For NiPtSiGe (P4mm), a Fermi velocity of 5.64 ×10⁵ m/s is wanted, within 0.03 ×10⁵ m/s. The biaxial strain in the (010) plane that gives it is found from PBE calculations in CP2K 2026.2. Runs are possible only at 0, +1.5, +3 and +4.5 %.

The search is started at 0 %. The result is 5.91 ×10⁵ m/s. Too high a value was returned by the first run. That run had been made at an extreme setting. For this reason the remaining candidates all lie on one side, and +3 % is taken next. The result is 5.47 ×10⁵ m/s. From a linear estimate, the target is expected near +1.8 %. So +1.5 % is used, as the closest setting. The result is 5.63 ×10⁵ m/s. The result is close enough to 5.64 ×10⁵ m/s, and the search is complete.